The task is to find the biaxial strain in the (110) plane at which GaCuSe2 (I-42d) has a volume per atom of 22.292 Å³, to within 0.040 Å³. The calculations use r2SCAN in VASP. For this question, results exist at -1.6, -0.8, 0, +0.8 and +1.6 % only.

Run one is made at −1.6 %. It gives 21.407 Å³. The value so far is too low. Since stretching a crystal usually gives it more volume, the next setting to try is 0 %, which gives 21.837 Å³. Drawing a straight line through the last two points gives about +1.69 % for the target. The nearest setting we can use is +1.6 %. It gives 22.288 Å³. That result is close enough to the target of 22.292 Å³, and no further runs are needed.